In this example we have 11 crystals that contain copper and want to find one whose maximum zone-centre phonon frequency without LO shift is 350 cm⁻¹, within 7 cm⁻¹. The maximum zone-centre phonon frequency without LO shift is calculated for one candidate at a time, using MACE-MPA-0 in MACE 0.3.16.

The table below gives the mean atomic mass of each candidate, a value we already know before the search begins.

```
candidate   structure  mean atomic mass (u)
Al2NiCuRu2       P4mm                    63
Al2CuRu          P4mm                    55
Ni2CuAg         F-43m                    72
KMnCu3S4        P-43m                    46
Al2CoCu          P3m1                    44
Cu3AgRh2           Pm                    84
TiNbCu4         F-43m                    66
CoCu2AuSn4       P2/m                   107
CuRu3            Pmm2                    92
Zn2Cd3CuO6       P3m1                    52
NiCu3Ru2        P-3m1                    75
```

A helpful pattern comes from earlier results for crystals that contain copper: when the mean atomic mass is higher, the maximum zone-centre phonon frequency without LO shift is mostly lower. We use this to decide where to look.

The first candidate is NiCu3Ru2, and the calculation gives a maximum zone-centre phonon frequency without LO shift of 234 cm⁻¹.

To bring the value up toward the target, we pick a crystal with a lower mean atomic mass, namely Zn2Cd3CuO6 with 52 u. It yields 536 cm⁻¹.

From a linear estimate based on the last two results, the target lies at a mean atomic mass of about 66 u. Among those left, TiNbCu4 is nearest (66 u) and gives 297 cm⁻¹.

A linear estimate from the last two results gives a mean atomic mass of about 63 u. The closest remaining candidate is Al2NiCuRu2, at 63 u. The result is 348 cm⁻¹.

With this result we have found the crystal we were after, and no further calculations are needed. In total, the search for 350 cm⁻¹ took four runs.